Among 13 crystals of space group P2/m, one with a maximum zone-centre phonon frequency without LO shift of 131.9 cm⁻¹, within 30.0 cm⁻¹, is sought. Candidates are calculated one at a time with PET-MAD-S 1.6 in UPET.

The table below lists the volume per atom of every candidate, taken from earlier calculations.

```
candidate   volume per atom (Å³)
Na2LiSb3S6                  20.9
CuAu3Bi4                    24.7
AlAgB4C4                     9.6
Ru3WO8                      10.7
WGe4PbO8                    16.0
In3SbAs2                    24.7
TiTa2NbC4                   10.9
Y2ScInN4                    13.3
YSc4BN6                     11.3
Y2ScBN4                     12.2
MgInTe2I                    33.2
Y2ScAlN4                    12.3
Y2ScGaN4                    12.6
```

Earlier results for crystals of space group P2/m show that those with a larger volume per atom mostly have a lower maximum zone-centre phonon frequency without LO shift. The choice of candidate follows this rule. Starting with Y2ScBN4, the result is 691.6 cm⁻¹. Too high. Moving to a larger volume per atom, the next candidate is In3SbAs2 (24.7 Å³), which gives 161.8 cm⁻¹. This crystal matches the target, and the search ends here.